Which of 8 crystals of space group Pmm2 that contain oxygen has a minimum direct gap of 3.47 eV, within 0.10 eV? The minimum direct gap is calculated for one candidate at a time with AM05 in VASP. The mean nearest-neighbour distance of each candidate is known from earlier calculations and is listed in the following table.

```
candidate  mean nearest-neighbour distance (Å)
ZrGeSn2O8                               1.9945
ZrHf2GeO8                               2.0032
BNO2                                    1.4323
Ba2TaBiO6                               2.1297
Sr2ZrTiO6                               2.0767
BaZr2SnO6                               2.1504
BaZr2GeO6                               2.1219
BaZr2PbO6                               2.1767
```

Earlier results for crystals of space group Pmm2 that contain oxygen show a tendency for the minimum direct gap to be larger when the mean nearest-neighbour distance is larger. This is used to guide the selection. The first candidate is Ba2TaBiO6, with a minimum direct gap of 2.32 eV. Since the result is too low, the next candidate should have a larger mean nearest-neighbour distance. We choose BaZr2PbO6, with 2.1767 Å, and obtain 3.52 eV. No further crystals need to be examined, since this one meets the target within the tolerance.